Which of 8 crystals that contain tellurium has a volume per atom of 31.53 Å³, within 0.30 Å³? This is found by calculations with PBE in the unnamed code, one candidate at a time. The candidates are listed below, with their known mean atomic mass.

| candidate | mean atomic mass (u) |
|---|---|
| Mg2Zn3Te3Se2 (R3m) | 79 |
| Na4MgTe2Cl2 (I4/mmm) | 49 |
| FeGe3Te2SeS (Pm) | 80 |
| GaAuGeTe4 (Aem2) | 121 |
| Sn4Te2SeS5 (Cm) | 81 |
| CdHgTeS (R3m) | 118 |
| PtGe3Te2SeS (Pm) | 97 |
| ZnBe3Te2S2 (R3m) | 51 |

Earlier results are available for crystals that contain tellurium. They show that those with a higher mean atomic mass mostly have a larger volume per atom, and the candidates are chosen accordingly.

A first calculation is made for PtGe3Te2SeS. It gives 23.17 Å³.

The value is too low. The next candidate, GaAuGeTe4, has a higher mean atomic mass (121 u). For it, 32.09 Å³ is obtained.

A linear estimate points to a mean atomic mass of about 119 u. Among the remaining crystals, CdHgTeS is closest (118 u). For it, 31.41 Å³ is found.

This crystal meets the requirement. The search is finished after three runs.